The task is to find the biaxial strain in the (001) plane that gives CaIn2Si2 (P4mm) a mean nearest-neighbour distance of 2.7837 Å within 0.0007 Å. Each run is a PET-MAD-S 1.6 calculation in UPET 0.3.1. The set of possible settings is fixed: -1, 0, +1 and +2 %.

I started at 0 %, which gives 2.7889 Å. So far the value is too high. The next setting follows from the fact that stretching a crystal usually moves its atoms apart, which points to −1 %. Its result is 2.7839 Å. That result is within the tolerance of the target, which ends the search.